A screen of crystals of 5 elements for a chosen effective electron mass

The task is to find, among 10 crystals of 5 elements, a crystal whose effective electron mass is 0.32 mₑ, within 0.02 mₑ. Each candidate is calculated in turn with PBE as implemented in GPAW.

Values of the band gap are already available for all candidates from earlier calculations and are summarized in the following table.

```
candidate,structure,band gap (eV)
Ba2NaLiPd2H6,P-3m1,1.3
SrNbCrPbO6,F-43m,0.8
Ga4Tl4TeSe6S,Amm2,0.6
ZrHfGeSnO6,R3m,3.2
Mg2Cd2Te2SeS,Pmm2,1.1
CsRbSnI4Br2,Cm,0.7
RbSrLaTeO6,F-43m,3.1
GePb3Te2SeS,Pmm2,0.6
Ge6Sn3Te3SeS5,P31m,0.4
Al2GaIn2As4P,Cm,0.5
```

The choice of the next candidate follows a tendency seen in earlier results for crystals of 5 elements, where a larger band gap mostly goes with a larger effective electron mass. The search begins with Ga4Tl4TeSe6S. Its effective electron mass is 0.36 mₑ. Because this is too high, the search moves to Ge6Sn3Te3SeS5, a crystal with a smaller band gap of 0.4 eV. Its result is 0.33 mₑ. No further crystals need to be examined, since this one meets the target within the tolerance.